## Screening crystals of space group P-4m2 for a target minimum optical phonon frequency

To find which of 12 crystals of space group P-4m2 came to a minimum optical phonon frequency of 52 cm⁻¹, within 2 cm⁻¹, candidates were calculated singly in SIESTA 5.4.2 with WC.

The mean nearest-neighbour distance of each candidate, known from earlier calculations, was as follows.

```
candidate   mean nearest-neighbour distance (Å)
ZnCdO2                                   2.0404
LiAgSnSb2                                2.8081
Li2TaSe2                                 2.5751
B2SbAs                                   2.1587
Ga3CuP2Te2                               2.4564
In2AsP                                   2.5928
Ga3CuP2Se2                               2.3831
In2PN                                    2.3133
Ni2AsBr                                  2.3120
In4Sb3P                                  2.7436
In2SbP                                   2.6587
AlInSbP                                  2.5549
```

Among crystals of space group P-4m2, a larger mean nearest-neighbour distance had mostly gone with a lower minimum optical phonon frequency in earlier results. The choice was guided by this.

The first candidate was AlInSbP, whose minimum optical phonon frequency came out as 44 cm⁻¹. A candidate with a smaller mean nearest-neighbour distance was needed because the result was too low. Ga3CuP2Te2, with 2.4564 Å, gave 33 cm⁻¹. Contrary to the rule of thumb, Ga3CuP2Te2 gave a value further from the target. The mean nearest-neighbour distance alone did not decide the outcome. Since the value fell short of the target, the next candidate was In2PN, with a smaller mean nearest-neighbour distance of 2.3133 Å. Its result was 80 cm⁻¹. A linear estimate from the last two results placed the target near a mean nearest-neighbour distance of 2.3986 Å. The closest candidate left was Ga3CuP2Se2, with 2.3831 Å, which gave 53 cm⁻¹. This was the crystal sought, and the search ended after four runs.